Finding the biaxial strain in the (100) plane for a set net spin moment per atom in NiPt (P4/mmm)

Runs with LDA in SIESTA 5.4.2 determine the biaxial strain in the (100) plane at which NiPt (P4/mmm) has a net spin moment per atom of 0.35 μB, within 0.02 μB. Runs are possible at -1.2, 0, +1.2 and +2.4 % only.

A first run at -1.2 % returns 0.00 μB.

The first result, from a setting at the end of the range, lies below the target. The remaining settings all lie on one side, and the search picks 0 % from them. This run returns 0.34 μB.

This meets the target of 0.35 μB within the tolerance, so no further run follows.